Screening crystals that contain lead for a target minimum direct gap

Goal: find one of 8 crystals that contain lead with a minimum direct gap of 3.6 eV, within 0.1 eV. Candidates are calculated one by one with HSE06 in VASP 6.6.1. The structures used here come from an earlier relaxation with PBEsol.

The table lists the mean atomic mass of each candidate. These values are already known.

\begin{tabular}{lrr}
\hline
candidate & structure & mean atomic mass (u) \\
\hline
HfTi2Pb3O9 & Cmm2 & 69.3 \\
Ba3Pb2O7 & I4/mmm & 78.2 \\
ZrTiPb2O6 & I4/m & 64.9 \\
GePbSeS & R3m & 97.7 \\
SrTiSnPbO6 & P4mm & 55.7 \\
NbPb2SbO6 & Pmm2 & 72.5 \\
NbPb2AsO6 & Pmm2 & 67.8 \\
BaSn2PbO6 & Pmm2 & 67.8 \\
\hline
\end{tabular}

For crystals that contain lead, earlier results link the two properties. Those with a higher mean atomic mass mostly have a smaller minimum direct gap. The next candidate is chosen on this basis.

We start with NbPb2SbO6. It gives 1.9 eV.

Too low. We pick a candidate with a lower mean atomic mass, SrTiSnPbO6 (55.7 u). The result is 4.1 eV.

The result is above the target. Next is ZrTiPb2O6, whose mean atomic mass is higher, at 64.9 u. It gives 3.6 eV.

This crystal meets the target of 3.6 eV. The search ends here.